Consider 8 films with (110) faces that contain arsenic. Using LDA in GPAW, we calculate the ionisation energy candidate by candidate until one reaches 5.047 eV within 0.030 eV. We start from structures that had already been relaxed with PBEsol.

From earlier calculations we have the band gap for each candidate. These values are shown below.

```
candidate         crystal structure                     film  band gap (eV)
In5Sb2As3(110)                    –  11 Å, Sb at the surface            0.3
Cd2As2O7(110)                  C2/m                   16.4 Å            1.7
Be5Sn5As4P6(110)                  –  10 Å, As at the surface            0.2
MgSiAs2(110)                  I-42d                   10.5 Å            0.9
GaAlAs2(110)                 Pmn2_1                    3.6 Å            0.3
InAs(110)                         –  11 Å, As at the surface            0.5
Na2Mg2SbAs(110)                Pmma                    6.7 Å            0.5
Ga2SbAs(110)                      –   9 Å, As at the surface            0.5
```

Earlier results for films with (110) faces that contain arsenic show that those with a larger band gap mostly have a higher ionisation energy, and we use this to guide the choice among the candidates. For Be5Sn5As4P6(110), our first candidate, the result is 4.995 eV. Since the result is too low, we choose GaAlAs2(110), whose band gap of 0.3 eV is larger. The calculation gives 5.030 eV. We have therefore found the crystal we were looking for, after two runs in total.